PBEsol calculations in ABINIT 10.8.3 are used to find the biaxial strain in the (100) plane at which the volume per atom of Zr3Ru2WSi3 (Amm2) equals 15.914 Å³ to within 0.010 Å³. Runs are available at 0, +0.5, +1 and +1.5 % and at no other settings.

The search opens with a run at 0 %, which gives 15.821 Å³.

The value obtained so far is too low. Since stretching a crystal usually gives it more volume, the next run uses +0.5 %, which gives 15.889 Å³.

Since the last step helped but did not go far enough, we move on in the same direction to +1 %. The result is 15.960 Å³.

The search ends without a match. The target of 15.914 Å³ falls between the results of +0.5 % and +1 %, which are adjacent among the available settings, yet neither comes within the tolerance. Of the two, +0.5 % is closer, at 15.889 Å³, and linear interpolation puts the target near +0.68 %.

The following table gathers the runs described above, kept in the order in which they were done.

```
strain (%)  volume per atom (Å³)
0                         15.821
0.5                       15.889
1                         15.960
```